Goal of this workflow: among 10 crystals that contain aluminium, find one whose band gap is within 0.100 eV of 4.889 eV. The candidates are calculated one at a time in Quantum ESPRESSO 7.5 at the PBE+D3 level. We started from structures that had been relaxed with PBE.

We already have the mean atomic mass of all candidates. Here it is:

| candidate | structure | mean atomic mass (u) |
|---|---|---|
| AlGaInP3 | Imm2 | 50.74 |
| AlInCu2O4 | P312 | 41.61 |
| AlIn4AsP4 | Cm | 68.51 |
| Al2CS | R3m | 24.51 |
| AlGaBiP | P1 | 84.16 |
| GaAlSb2 | R3m | 85.06 |
| LaAl2BiO6 | I-42m | 49.78 |
| Al2O3 | Pna2_1 | 20.39 |
| Al5GaSb3As2P | Pm | 62.56 |
| Al2GaN3 | Pm | 27.62 |

Among crystals that contain aluminium, a higher mean atomic mass has mostly gone with a smaller band gap in earlier results, and the search uses this to choose candidates.

For LaAl2BiO6, the first candidate, we get 2.558 eV. We need to go up, so we try Al2O3, whose mean atomic mass of 20.39 u is lower. The calculation gives 4.864 eV. This is the crystal we were looking for, and the search ends here.